We searched 10 crystals that contain germanium for one with a density of 6.080 g/cm³, within 0.200 g/cm³, calculating the density of each candidate in turn with LDA in SIESTA.

For all candidates, the mean atomic mass was available in advance, as listed in the following table.

```
candidate,mean atomic mass (u)
Ge2Pb3C (I-4m2),129.8
Ni2PtSi4Ge (P2/m),62.2
NiPdGe2 (Pmn2_1),77.6
PdIrGe (P6_3/mmc),123.8
WMoSi2Ge2 (Aem2),80.2
GePb6C5 (P31m),114.7
Si2GeO6 (C222),25.0
Ti3Ge2SnC2 (P3m1),53.9
NiPdSiGe (P2_1),66.5
SiGe (P-3m1),50.4
```

We used a trend seen in earlier results for crystals that contain germanium: a higher mean atomic mass mostly went with a higher density.

The search began with Si2GeO6. Its density was calculated as 2.919 g/cm³. With the result too low, we chose Ni2PtSi4Ge, whose mean atomic mass of 62.2 u was higher. Its calculation gave 7.334 g/cm³. The last two results, joined by a straight line, suggested a mean atomic mass of about 51.6 u. The next run was therefore for SiGe, at 50.4 u, and gave 3.937 g/cm³. A linear estimate from the last two results placed the target near a mean atomic mass of 57.8 u. The closest remaining candidate was Ti3Ge2SnC2 (53.9 u), which gave 5.327 g/cm³. At this point the search was ended. The results gathered over four runs and the rule behind the search indicated a mean atomic mass between 53.9 u and 62.2 u for the wanted crystal, but no candidate that had not yet been tried lay there. The closest value recorded was 5.327 g/cm³, found for Ti3Ge2SnC2.